In search of the right volume per atom: the band gap of KBr (rock salt)

My question here is simple: what volume per atom brings the band gap of KBr (rock salt) to 5.21 eV, give or take 0.02 eV? To find out, I ran r2SCAN+D3(BJ) calculations in VASP. The settings available to me were limited to 33.781, 34.5, 35.218, 35.937, 36.656, 37.375 and 38.093 Å³.

I started at 37.375 Å³ and got 4.97 eV. The value is below the target. With only one point I cannot yet tell the direction, so my second run is at 38.093 Å³, giving 4.92 eV. Drawing a straight line through the last two results, I expect the target near 33.93 Å³. I ran the closest available setting, 33.781 Å³, and got 5.26 eV. By a straight line through the last two points, the target should lie around 34.42 Å³. At 34.5 Å³, the nearest setting, the result is 5.20 eV. This is within the tolerance, so the search is over.